The question is which of 16 crystals with the rock-salt structure that contain nitrogen has a volume per atom of 5.17 Å³, within 0.30 Å³. The volume per atom is calculated with MACE-MPA-0 in MACE, one candidate at a time.

The candidates are listed below together with their known mean atomic masses.

| candidate | mean atomic mass (u) |
|---|---|
| CeN | 77.1 |
| CrN | 33.0 |
| HoN | 89.5 |
| FeN | 34.9 |
| AlN | 20.5 |
| WN | 98.9 |
| TaN | 97.5 |
| TmN | 91.5 |
| BN | 12.4 |
| LuN | 94.5 |
| LaN | 76.5 |
| InN | 64.4 |
| ScN | 29.5 |
| ZrN | 52.6 |
| GdN | 85.6 |
| TiN | 30.9 |

For crystals with the rock-salt structure that contain nitrogen, earlier calculations indicate that the volume per atom is mostly larger where the mean atomic mass is higher. The search made use of this.

For LuN, the first crystal calculated, the volume per atom is 13.31 Å³. As the value is above the target, AlN is chosen next for its lower mean atomic mass of 20.5 u, and it gives 8.28 Å³. Too high a value calls for a lower mean atomic mass, so BN, with 12.4 u, follows and gives 5.31 Å³. Its result meets the target of 5.17 Å³ within the tolerance, which identifies it as the crystal sought.